Which of 9 crystals of space group C222_1 that contain phosphorus has a volume per atom of 21.83 Å³, within 0.40 Å³? We calculate the volume per atom one candidate at a time with MACE-MPA-0 in MACE. The table below lists the known mean atomic mass of each candidate.

```
candidate  mean atomic mass (u)
In3As2P                      88
GaIn2P3                      65
Ga2InP3                      58
Ga3AsP2                      58
GaPO4                        27
AlGa2P3                      43
Ga3Sb2P                      81
AlPO4                        20
AlGaBP3                      33
```

We let earlier results guide the choice: for crystals of space group C222_1 that contain phosphorus, the volume per atom is mostly larger where the mean atomic mass is higher.

The first candidate is GaPO4, and its volume per atom comes out as 15.55 Å³. The value lies below the target, so the next candidate has a higher mean atomic mass: Ga3AsP2 at 58 u, giving 21.75 Å³. The result satisfies the target 21.83 Å³, so the search ends here. It takes two runs.